The aim here is to find the thickness of a hydrogen-capped film with (10-10) faces at which SiGe3 (P6_3mc) has a minimum direct gap of 1.1 eV, to within 0.1 eV. The runs were done with PBEsol in GPAW 26.7.0. Bear in mind that we can only look at 3.4, 6.9, 10.3 and 13.7 Å, since those are the settings for which runs can be done here.

Starting from 3.4 Å, the first result is 1.6 eV.

The first run sat at one end of the available settings and its value came out too high. That leaves only the settings on one side, so the next run uses 10.3 Å, which gives 0.7 eV.

With the target bracketed by 3.4 Å and 10.3 Å, the next setting is 6.9 Å, between them. The result is 1.0 eV.

This is within the tolerance of the target, so the search stops here after three runs.